**A target minimum direct gap among crystals of space group I-4**

Using LDA in FLEUR MaX-R8.1, I calculate the minimum direct gap of one candidate at a time until one of 11 crystals of space group I-4 reaches 1.42 eV, within 0.10 eV. Before these calculations, I relaxed the crystal structures with r2SCAN. For every candidate I already know the mean atomic mass, as the following table shows.

| candidate | mean atomic mass (u) |
|---|---|
| BeAg2SnS4 | 59 |
| AlGaSe5 | 70 |
| BaZrHfPbO6 | 71 |
| AlGaTe5 | 105 |
| GaCu2BSe4 | 65 |
| AlCu2BSe4 | 60 |
| In2HgTe4 | 134 |
| BPO4 | 18 |
| AlAgSiS4 | 42 |
| InCu2BSe4 | 71 |
| BaCaZrHfO6 | 54 |

I choose the next candidate using a trend from earlier results: in crystals of space group I-4, a higher mean atomic mass mostly comes with a smaller minimum direct gap. First I calculate In2HgTe4, which gives 0.42 eV. The value falls short of the target, so I move to AlGaTe5, whose mean atomic mass of 105 u is lower. The calculation gives 1.36 eV. This is the crystal I was looking for, so the search ends here.